The task is to find, among 15 crystals of two elements, one whose longitudinal speed of sound is 3.8 km/s to within 0.2 km/s. Each candidate is calculated separately with r2SCAN+rVV10 in VASP. The table below lists the mean nearest-neighbour distance of every candidate, taken from earlier calculations.

```json
[
  {"candidate": "MgAu (CsCl type)", "mean nearest-neighbour distance (Å)": 2.820},
  {"candidate": "Ni3Ge (Cu3Au type)", "mean nearest-neighbour distance (Å)": 2.492},
  {"candidate": "NbB2 (P6/mmm)", "mean nearest-neighbour distance (Å)": 2.015},
  {"candidate": "SrF2 (fluorite)", "mean nearest-neighbour distance (Å)": 2.500},
  {"candidate": "NbRu3 (Cu3Au type)", "mean nearest-neighbour distance (Å)": 2.734},
  {"candidate": "Au3Pd (P-6m2)", "mean nearest-neighbour distance (Å)": 2.840},
  {"candidate": "Ru3W (Cu3Au type)", "mean nearest-neighbour distance (Å)": 2.709},
  {"candidate": "TiNi3 (Cu3Au type)", "mean nearest-neighbour distance (Å)": 2.521},
  {"candidate": "GaN (zinc blende)", "mean nearest-neighbour distance (Å)": 1.947},
  {"candidate": "RbH (rock salt)", "mean nearest-neighbour distance (Å)": 2.976},
  {"candidate": "SiC (zinc blende)", "mean nearest-neighbour distance (Å)": 1.884},
  {"candidate": "ScIn3 (Cu3Au type)", "mean nearest-neighbour distance (Å)": 3.166},
  {"candidate": "AlCo (CsCl type)", "mean nearest-neighbour distance (Å)": 2.439},
  {"candidate": "Nb3Pt (Pm-3n)", "mean nearest-neighbour distance (Å)": 2.668},
  {"candidate": "Al2Ru (antifluorite)", "mean nearest-neighbour distance (Å)": 2.517}
]
```

Earlier results for crystals of two elements show that those with a larger mean nearest-neighbour distance mostly have a lower longitudinal speed of sound. This guides the choice.

Our first choice is NbRu3, and its longitudinal speed of sound is 6.5 km/s.

The value exceeds the target, which points to a crystal with a larger mean nearest-neighbour distance. RbH has 2.976 Å, and its calculation gives 3.0 km/s.

The linear estimate from the last two results is a mean nearest-neighbour distance of about 2.921 Å. Of the crystals left, Au3Pd, at 2.840 Å, is nearest, and it gives 3.5 km/s.

Since the value is too low, we choose MgAu, whose mean nearest-neighbour distance is smaller, at 2.820 Å. Its result is 3.7 km/s.

This crystal meets the target of 3.8 km/s within the tolerance, so it is the one we wanted.